I want the pressure at which Cu2ZnSnS4 (I-4) has a mean nearest-neighbour distance of 2.269 Å, to within 0.006 Å. To find it, I run MACE-MPA-0 calculations in MACE. Only the following settings can be computed: 0, 4, 8 and 16 GPa.

The first run, at 0 GPa, gives 2.342 Å. With the value too high, I use the fact that pressure usually brings the atoms closer together and pick 8 GPa next. This gives 2.266 Å. This is within the tolerance, so the search ends here after two runs. If I interpolate between the runs, the value 2.269 Å falls at about 7.68 GPa.